Target: a minimum direct gap of 0.77 eV, within 0.10 eV, among 9 crystals of space group Ibam. Each candidate is calculated in turn with mBJ in VASP. Structures were relaxed beforehand with PBEsol, not with the method used here.

Known in advance for all candidates is the mean atomic mass, given in the following table.

| candidate | mean atomic mass (u) |
|---|---|
| LiAg3S2 | 65.78 |
| Na2CaSe2 | 48.80 |
| InAg3S2 | 83.76 |
| Na2MgSe2 | 45.65 |
| Na2ZnSe2 | 53.86 |
| Ag3AuS2 | 97.45 |
| Na2CdSe2 | 63.27 |
| NaAg3S2 | 68.45 |
| Ba2ZnSb2 | 116.71 |

Previous results for crystals of space group Ibam indicate that a higher mean atomic mass mostly comes with a smaller minimum direct gap. Candidates were chosen with this in mind.

The search starts with Na2CaSe2, for which a minimum direct gap of 4.10 eV is obtained. The result is too high, so a crystal with a higher mean atomic mass is taken next: Ag3AuS2, with 97.45 u. It gives 0.76 eV. With this, a crystal matching the target of 0.77 eV is identified. The search ends here.